Using the unnamed code and RPBE, the mean nearest-neighbour distance of 10 crystals of space group P4/mmm is calculated candidate by candidate until one reaches 2.7383 Å within 0.0060 Å.

Already available for each candidate is its mean atomic mass, as listed here.

| candidate | mean atomic mass (u) |
|---|---|
| CoMo | 77.44 |
| TiAlIr2 | 114.82 |
| NiPt2Ru | 137.48 |
| NiAg2Ru | 93.88 |
| TiAlRh2 | 70.17 |
| TiAlCu2 | 50.49 |
| Al2NiRu | 53.43 |
| Ti2NiRu | 63.87 |
| NiRuSi4 | 45.35 |
| TiAlCo2 | 48.18 |

For crystals of space group P4/mmm, a higher mean atomic mass mostly goes with a larger mean nearest-neighbour distance, as earlier results show. We use this to choose.

We begin with Al2NiRu and obtain 2.5767 Å.

As the value falls short of the target, the next candidate should have a higher mean atomic mass. This is NiAg2Ru, at 93.88 u, which gives 2.7401 Å.

With this crystal the search ends after two runs.